Candidate search for a given mean nearest-neighbour distance among crystals of space group P-1

Which of 13 crystals of space group P-1 has a mean nearest-neighbour distance of 1.2873 Å, within 0.0050 Å? The mean nearest-neighbour distance is calculated with HSE06+D3 in VASP for one candidate at a time.

For each candidate the mean atomic mass is known in advance:

\begin{tabular}{lr}
\hline
candidate & mean atomic mass (u) \\
\hline
HgH14C14N2Cl2O & 14.6 \\
H2C8SNF3 & 13.4 \\
HgH4C3NCl2 & 29.6 \\
H12C11S & 7.3 \\
PTeH2C8F3 & 20.9 \\
HC4NCl & 14.1 \\
HC4BrN & 20.4 \\
PH2SeC8F3 & 17.7 \\
H5C9SClO & 11.6 \\
CdH14C14N2Cl2O & 12.0 \\
ZnH14C14N2Cl2O & 10.7 \\
H2SeC10O2F4 & 16.3 \\
PH2C8SF3 & 14.5 \\
\hline
\end{tabular}

Earlier results for crystals of space group P-1 show that those with a higher mean atomic mass mostly have a larger mean nearest-neighbour distance. This guides the choice of candidates.

Candidate 1, H12C11S: mean nearest-neighbour distance 1.1661 Å. The value is too low. H2SeC10O2F4, with a higher mean atomic mass of 16.3 u, comes next and gives 1.3152 Å. Linear estimate: target at mean atomic mass ≈ 14.6 u. The closest remaining candidate, HgH14C14N2Cl2O at 14.6 u, gives 1.2527 Å. In total, three runs were made. The wanted mean atomic mass was expected between 14.6 u and 16.3 u, judging by the results and the rule that directed the search. The untried candidates all lie outside this range. The closest result belongs to H2SeC10O2F4: 1.3152 Å.